Finding among crystals that contain indium a crystal with a given mean nearest-neighbour distance

To find which of 11 crystals that contain indium reaches a mean nearest-neighbour distance of 2.6468 Å within 0.0300 Å, the candidates are calculated in turn with MACE-MPA-0 in MACE.

The candidates are listed below together with their mean atomic mass, which does not need to be calculated.

| candidate | structure | mean atomic mass (u) |
|---|---|---|
| Ga3InSb2AsP | Cm | 84.2 |
| GaInP2 | Pmn2_1 | 61.6 |
| InBiO2 | P4mm | 88.9 |
| Ga5In3N8 | Pm | 50.3 |
| GaInTe3 | P6_3/mmc | 113.5 |
| GaInTe2 | I222 | 109.9 |
| In4CuAu | I422 | 120.0 |
| GaIn3As3P | Pmm2 | 83.7 |
| InCu6Sn | P4/mmm | 76.9 |
| GaInBi2O6 | P-3m1 | 69.8 |
| In6As5P | P3m1 | 91.2 |

The choice of candidates is guided by earlier results for crystals that contain indium: there, a higher mean atomic mass mostly comes with a larger mean nearest-neighbour distance.

The search begins with In4CuAu, which gives 2.8729 Å. Because the value is too high, the search turns to GaInTe2, which has a lower mean atomic mass (109.9 u). The calculation gives 2.9127 Å. Contrary to the rule of thumb, GaInTe2 lies further from the target than the previous candidate. This shows that the mean atomic mass is not the only factor, and the search goes on. Since the value is too high, a candidate with a lower mean atomic mass is chosen next. This is In6As5P, whose mean atomic mass is 91.2 u, and its result is 2.6549 Å. The search is complete after three runs, because this crystal matches the target within the tolerance.